The question addressed is which of 10 crystals of space group Amm2 that contain oxygen reaches a band gap of 1.863 eV, within 0.100 eV. The band gap is obtained candidate by candidate from rSCAN calculations in VASP. The formation energy of each candidate is known from earlier calculations and is listed below.

```
candidate   formation energy (eV/atom)
TaPb2BiO6                      -1.9010
BaHf2PbO6                      -3.3090
BaSrHf2O6                      -3.7454
BaCaHf2O6                      -3.6914
Hf2SnPb3O9                     -2.4580
IrWO5                          -1.5184
Zr2SnPb3O9                     -2.3925
AlIn3O4                        -1.8571
BaTiO3                         -3.4225
Al3InO4                        -2.3760
```

In earlier results for crystals of space group Amm2 that contain oxygen, the crystals with a higher formation energy mostly have a smaller band gap. The search makes use of this.

The search begins with IrWO5, which gives 0.000 eV. The value is below the target. A lower formation energy is therefore sought, and Hf2SnPb3O9 (-2.4580 eV/atom) is calculated next, giving 3.237 eV. A linear estimate from the last two results places the target near a formation energy of -2.0592 eV/atom. The nearest remaining candidate is TaPb2BiO6, with -1.9010 eV/atom, which yields 1.867 eV. This result matches the target within the tolerance, so the crystal is the one being looked for. The search required three runs.